Status of the search among crystals that contain ruthenium for a wanted basal-plane thermal expansion coefficient at 300 K

Among 9 crystals that contain ruthenium, I am looking for one with a basal-plane thermal expansion coefficient at 300 K of 6.8 ×10⁻⁶/K, within 0.1 ×10⁻⁶/K. I calculate the basal-plane thermal expansion coefficient at 300 K one candidate at a time with PBEsol in Quantum ESPRESSO. I start from earlier calculations, which give the bulk modulus for every candidate:

```
candidate  structure  bulk modulus (GPa)
PtRu2      CdI2 type                 316
IrRu2      CdI2 type                 360
CuRu2      CdI2 type                 256
IrRu          P4/mmm                 370
AlRu       NiAs type                 208
Al2NiRu       P4/mmm                 194
CoRuSi2       P4/mmm                 255
NbAlRu2       P4/mmm                 240
IrRu         WC type                 371
```

Among crystals that contain ruthenium, earlier results show that a higher bulk modulus mostly goes with a smaller basal-plane thermal expansion coefficient at 300 K. I let this guide which candidate to try.

Starting with CoRuSi2, I get 14.7 ×10⁻⁶/K for the basal-plane thermal expansion coefficient at 300 K.

The value is above the target. I therefore chose IrRu (WC type), with its higher bulk modulus of 371 GPa, and got 5.2 ×10⁻⁶/K.

A straight line through the last two results puts the target at a bulk modulus of about 351 GPa. Of the remaining candidates, IrRu2 comes nearest (360 GPa), and it gives 6.8 ×10⁻⁶/K.

I therefore ended the search here, since this is the crystal I set out to find.